We searched 15 crystals of four elements for one with a band gap of 1.13 eV, within 0.20 eV, computing the band gap of each candidate in turn with GLLB-SC in GPAW. We took structures that had already been relaxed with PBEsol. The table gives the known mean atomic mass of every candidate.

<table>
<tr><th>candidate</th><th>structure</th><th>mean atomic mass (u)</th></tr>
<tr><td>BaTi2PbO6</td><td>I4mm</td><td>54</td></tr>
<tr><td>BaTi2PbO6</td><td>Fm-3m</td><td>54</td></tr>
<tr><td>B8Sb4As3P</td><td>I-4m2</td><td>52</td></tr>
<tr><td>Zn3Hg3SeS5</td><td>P3m1</td><td>86</td></tr>
<tr><td>Mg3CdH5F3</td><td>Amm2</td><td>21</td></tr>
<tr><td>ZnCdSi2S6</td><td>R3</td><td>43</td></tr>
<tr><td>SrZnCdAs2</td><td>P3m1</td><td>83</td></tr>
<tr><td>Al3Ga2InAs6</td><td>Pm</td><td>65</td></tr>
<tr><td>ZrHfSi2O8</td><td>I-4m2</td><td>38</td></tr>
<tr><td>K2TaNbO6</td><td>Amm2</td><td>45</td></tr>
<tr><td>Sr2H2BrCl</td><td>P4mm</td><td>49</td></tr>
<tr><td>BaZnCl2F2</td><td>R-3m</td><td>52</td></tr>
<tr><td>Al4GaInP6</td><td>C222</td><td>40</td></tr>
<tr><td>MgCdTeSe</td><td>P3m1</td><td>86</td></tr>
<tr><td>HfSiGe2O8</td><td>Cmmm</td><td>40</td></tr>
</table>

Since crystals of four elements with a higher mean atomic mass have mostly shown a smaller band gap in earlier results, the candidates are chosen with this in mind.

A first calculation for Sr2H2BrCl yields a band gap of 6.99 eV. This is too high, so we turned to a crystal with a higher mean atomic mass: Zn3Hg3SeS5, whose mean atomic mass is 86 u, gives 1.17 eV. This lies within the tolerance around the target of 1.13 eV, so this crystal is the one sought, found after two runs.